Which of 8 crystals of space group Fm-3m that contain oxygen has a lattice parameter a of 7.9061 Å, to within 0.0100 Å? The lattice parameter a is calculated for one candidate after another with PBEsol in VASP.

The table gives the known mean atomic mass of every candidate.

| candidate | mean atomic mass (u) |
|---|---|
| Ba2MnMoO6 | 52 |
| Ca2ZrTiO6 | 32 |
| LaNbPb2O6 | 74 |
| BaSrRu2O6 | 52 |
| CaLaCo2O6 | 39 |
| Ba2ZrTiO6 | 51 |
| Sr2ZrTiO6 | 41 |
| BaCaHf2O6 | 63 |

Guiding the choice is a rule from earlier results for crystals of space group Fm-3m that contain oxygen: a higher mean atomic mass mostly comes with a larger lattice parameter a.

A first calculation on BaCaHf2O6 yields 8.2217 Å. Since the result is above the target, Ba2ZrTiO6 is chosen next for its lower mean atomic mass of 51 u. Its result is 8.1460 Å. Since the result is too high, Sr2ZrTiO6 is chosen next for its lower mean atomic mass of 41 u, and it gives 8.0240 Å. Too high. Next is CaLaCo2O6, whose mean atomic mass of 39 u is lower, with a result of 7.4848 Å. After four runs, the search has not found the wanted crystal. The results so far, together with the rule that guided the search, place its mean atomic mass between 39 u and 41 u, yet none of the untried candidates falls in that range. The closest result came from Sr2ZrTiO6, with 8.0240 Å.